## Screening sheets that contain gallium by in-plane Young's modulus

Among 13 sheets that contain gallium, one with an in-plane Young's modulus of 46 N/m is sought, within 1 N/m. The candidates are calculated one by one with PBE in GPAW.

Previously calculated values of the mean nearest-neighbour distance are shown below. Each row is one candidate.

| candidate | mean nearest-neighbour distance (Å) |
|---|---|
| GaInTe2 | 2.717 |
| AlGaSe2 | 2.466 |
| Ga2TeSe | 2.526 |
| GaSe | 2.479 |
| GaTe | 2.581 |
| AlGa5Se6 | 2.477 |
| GaInSeS | 2.531 |
| ZnGa2S4 | 2.317 |
| Ga6TeSe3S2 | 2.463 |
| Ga6Te2Se3S | 2.486 |
| GaTlSeS | 2.560 |
| GaInSe3 | 2.527 |
| Ga6TeSe2S3 | 2.458 |

For sheets that contain gallium, earlier data link mean nearest-neighbour distance and in-plane Young's modulus in opposite directions. A larger mean nearest-neighbour distance mostly comes with a lower in-plane Young's modulus. The search follows this link.

Candidate one is GaTe. Its calculated in-plane Young's modulus is 54 N/m.

This lies above the target. Next is GaInTe2, whose mean nearest-neighbour distance is larger, at 2.717 Å. Its result is 46 N/m.

This crystal reaches 46 N/m within the tolerance. The search stops here.